# Search of crystals that contain oxygen for a set value of longitudinal speed of sound

Among 8 crystals that contain oxygen, one with a longitudinal speed of sound of 8.9 km/s is wanted, to within 0.1 km/s. The longitudinal speed of sound is obtained for each candidate in turn with PBE, using CP2K.

The search is guided by the mean atomic mass, known for all candidates and given below.

| candidate | mean atomic mass (u) |
|---|---|
| HfNbO4 (Cmmm) | 55.90 |
| BaSiO3 (Amm2) | 42.68 |
| LaScO3 (P-6m2) | 46.37 |
| TiSi2SnO8 (Immm) | 29.23 |
| BaVO3 (cubic perovskite) | 47.25 |
| RuBiO3 (R3c) | 71.61 |
| TiO2 (rutile) | 26.62 |
| Ba2TiPbO6 (P4mm) | 62.57 |

Earlier results for crystals that contain oxygen show that those with a higher mean atomic mass mostly have a lower longitudinal speed of sound. This trend, which holds for crystals that contain oxygen, guides the choice of candidates.

1. The search starts with RuBiO3, which gives 4.8 km/s.
2. This is too low, so the next candidate has a lower mean atomic mass: TiO2, with 26.62 u. It gives 9.2 km/s.
3. A linear estimate based on the last two results puts the required mean atomic mass at about 29.69 u. The nearest candidate left is TiSi2SnO8, with 29.23 u, and the calculation gives 8.9 km/s.

This is the crystal sought, as its value is close enough to 8.9 km/s.